**Searching over strain along [11-20] under uniaxial stress for a target mean nearest-neighbour distance in RhRu (P-3m1)**

For RhRu (P-3m1) I wanted the strain along [11-20] under uniaxial stress at which the mean nearest-neighbour distance reaches 2.636 Å, within 0.001 Å. I searched for it with r2SCAN calculations in VASP. The available settings are 0, +1, +2 and +3 %. No runs are possible between or beyond these values.

At 0 %, the first run gave 2.644 Å.

Starting from the extreme setting gave a result above the target, so there was only one direction left to go. I moved to +2 %, and the result was 2.636 Å.

Since this lies within the tolerance, no further runs were needed. The search took two runs in total.